Among 11 crystals of space group Pm, the aim is a volume per atom of 25.352 Å³ within 0.400 Å³. Candidates are calculated one after another with PBE+D3 in CP2K. Known values of mean atomic mass for all candidates:

```
candidate       mean atomic mass (u)
AlGa2InBiSbAs2                 95.23
AlGa2InBi2As2                 106.13
AlIn7AsN7                      62.73
Ga3InAs3P                      72.47
Al2GaInP4                      45.30
Si2Ge3Pb2C                     87.56
SiGeSn2                        84.53
Al2In4SbP5                     65.82
AlIn5Sb4As2                   103.16
InBiSb6Te12                   129.28
Al3GaSbAs2P                    56.66
```

In earlier results for crystals of space group Pm, those with a higher mean atomic mass were mostly the ones with a larger volume per atom. This is used to pick the next candidate. A first calculation, for AlIn7AsN7, yields a volume per atom of 16.555 Å³. With the value below the target, AlGa2InBi2As2 is tried next for its higher mean atomic mass of 106.13 u. The result is 29.271 Å³. A straight line through the last two results puts the target at a mean atomic mass of about 92.75 u. Of the candidates left, AlGa2InBiSbAs2 comes nearest (95.23 u), and it gives 28.556 Å³. Too high. Moving to a lower mean atomic mass, the next choice is SiGeSn2 (84.53 u), which yields 28.749 Å³. For SiGeSn2, the value moved the wrong way despite the mean atomic mass, which shows that the mean atomic mass does not decide everything. The search continues from here. For Al2In4SbP5, chosen for its lower mean atomic mass of 65.82 u after a result that was too high, the calculation gives 25.433 Å³. Since the result falls within the tolerance of the target, this crystal is the answer and the search ends.